The target is an elastic constant C11 of 53 GPa, with a tolerance of 3 GPa, and the candidates are 11 crystals of space group P3m1 that contain selenium. Their elastic constant C11 is calculated individually with MACE-MPA-0+D3(BJ) in MACE.

Earlier calculations provide the formation energy for all candidates. These values are collected below.

```
candidate      formation energy (eV/atom)
In4TeSeS2                           -0.47
Sn3Se2S4                            -0.50
Ga7InSe8                            -0.58
Al4Se3S                             -0.71
AlIn7Te2Se3S3                       -0.48
Hf2SeS3                             -1.62
Zn2Cd4SeS5                          -0.69
Hf5SeS9                             -1.67
Mg2Cd4SeS5                          -0.93
Ga2Tl2TeSe3                         -0.31
Sn5SeS9                             -0.54
```

The selection relies on a trend found earlier for crystals of space group P3m1 that contain selenium: a higher formation energy mostly accompanies a lower elastic constant C11. The first calculation, for Sn5SeS9, yields an elastic constant C11 of 134 GPa. Since the value is too high, the search moves to a higher formation energy and takes Ga2Tl2TeSe3 (-0.31 eV/atom), which yields 54 GPa. This crystal is therefore the one sought, and the search ends.